At which share of Sb replaced by As does the density of GaInSb2 (R3m) come to 5.464 g/cm³, within a tolerance of 0.007 g/cm³? This is established through calculations with PET-MAD-S 1.6 using UPET 0.3.1. The set of permitted settings comprises 0, 12.5, 50, 75 and 100 % and nothing beyond these.

The starting point is 100 %, which gives 5.413 g/cm³. A result below the target at the outermost setting leaves only one direction open for the search. The calculation proceeds to 50 %, which gives 5.518 g/cm³. A straight line through the last two runs reaches the target at about 76 %. The nearest available setting is 75 %, which gives 5.469 g/cm³. This agrees with the target within the tolerance, so no further calculation is required.